Screening crystals that contain nickel for their transverse speed of sound

Using SevenNet-l3i5 in SevenNet, we calculate the transverse speed of sound of 11 crystals that contain nickel one by one until a value of 2.518 km/s, within 0.060 km/s, is found. As a starting point, earlier calculations supply the volume per atom of each candidate, summarised below.

```json
[
  {"candidate": "NiPtRu2Si8 (R3m)", "volume per atom (Å³)": 14.82},
  {"candidate": "MnFe2Ni5Pd4 (Pmm2)", "volume per atom (Å³)": 12.66},
  {"candidate": "ThNi2P2 (P4/nmm)", "volume per atom (Å³)": 15.19},
  {"candidate": "VNiAs (half-Heusler)", "volume per atom (Å³)": 14.98},
  {"candidate": "Ni2Cu3AgSn2 (Pm)", "volume per atom (Å³)": 14.68},
  {"candidate": "Ni3Os (I4/mmm)", "volume per atom (Å³)": 11.65},
  {"candidate": "Fe3Ni7PdPt (Pmmm)", "volume per atom (Å³)": 11.89},
  {"candidate": "Co3Ni4Cu (P2/m)", "volume per atom (Å³)": 10.92},
  {"candidate": "CoNi2Pd (P2/m)", "volume per atom (Å³)": 12.17},
  {"candidate": "MgNi2Si (P6_3/mmc)", "volume per atom (Å³)": 13.35},
  {"candidate": "ZnNiB (Pmn2_1)", "volume per atom (Å³)": 10.90}
]
```

We know from earlier results that, within crystals that contain nickel, a larger volume per atom usually comes with a lower transverse speed of sound, and we let this guide the choice.

The first candidate is Ni3Os. Its transverse speed of sound is 2.798 km/s. The result lies above the target, and we therefore turn to a crystal with a larger volume per atom: MnFe2Ni5Pd4, whose volume per atom is 12.66 Å³. It gives 2.734 km/s. To bring the value down, the next candidate is MgNi2Si, with a larger volume per atom, namely 13.35 Å³. Its result is 3.256 km/s. For MgNi2Si the value has moved the wrong way, although the volume per atom suggested otherwise. This is a reminder that the volume per atom is only a rough guide, and the search continues. Since the value is too high, we choose ThNi2P2, which has a larger volume per atom of 15.19 Å³. The calculation yields 2.524 km/s. Since the result falls within the tolerance, the search ends with this crystal.